The question addressed is at which biaxial strain in the (001) plane the mean nearest-neighbour distance of NbSF2 (P4/mmm) reaches 2.0604 Å, within 0.0030 Å. This is answered by PBEsol calculations in VASP. For this question, results can be obtained at -4.5, -3, -1.5 and 0 % only.

A first run was made at 0 %, giving 2.1040 Å. The result so far is too high. Given that stretching a crystal usually moves its atoms apart, the appropriate next setting is −1.5 %, and the value obtained with it is 2.0823 Å. A straight line through the last two runs reaches the target at about −3.0 %. The nearest available setting, −3 %, was run next and gave 2.0606 Å. The tolerance is met, so the search is ended here.